### Selection of a crystal from crystals that contain oxygen by its onset of strong absorption

The question is which of 10 crystals that contain oxygen has an onset of strong absorption of 6.319 eV, within 0.100 eV. The onset of strong absorption is calculated for one candidate at a time with LAK in VASP. The following table lists the previously calculated band gap of each candidate.

```
candidate         structure  band gap (eV)
Mg4Se3O               Pm-3m           2.16
TiO2               I4_1/amd           2.66
Mg4SeO3               Pm-3m           4.24
ZnSiO3                  R3c           4.63
MgO               rock salt           5.95
ZnGeO3                  R3c           2.53
TeO2               P4_12_12           3.55
SrTiO3     cubic perovskite           2.40
SiO2                 P3_221           6.55
W3MoO12                I4mm           0.75
```

Earlier results for crystals that contain oxygen indicate that those with a larger band gap mostly have a higher onset of strong absorption, and the choice was guided by this.

Starting with MgO, a value of 6.622 eV is found. This is too high, so a crystal with a smaller band gap is taken next: ZnSiO3, with a band gap of 4.63 eV. It gives 6.313 eV. With the target of 6.319 eV matched within tolerance, the search ends at this crystal after two runs.